The task is to find which of 8 crystals that contain cadmium has a minimum direct gap of 3.6 eV, to within 0.1 eV. We work through the candidates one by one. The calculations use PBEsol+D3 in SIESTA. The following table gives the formation energy of every candidate, taken from earlier calculations.

```
candidate    structure  formation energy (eV/atom)
Mg4CdSe4S         Imm2                      −1.142
Cd2HgS3          I-4m2                      −0.659
Ca2MgCdI2N2       Cmm2                      −0.954
Li2CdSnS4        I-42m                      −0.977
ZnCd5SeS5         P31m                      −0.695
Cd2HgSe2S        I-4m2                      −0.471
CdCl2             R-3m                      −1.252
MgCdCl4           C2/m                      −1.652
```

For crystals that contain cadmium, earlier results show that the formation energy and the minimum direct gap mostly move in opposite ways. So a higher formation energy points to a smaller minimum direct gap. I chose candidates with this in mind. First we calculate Cd2HgSe2S. It gives 0.2 eV. That value is too low. We move to a lower formation energy and take CdCl2, whose formation energy is −1.252 eV/atom. The result is 3.7 eV. This is within the tolerance. So this crystal is the one, found after two runs.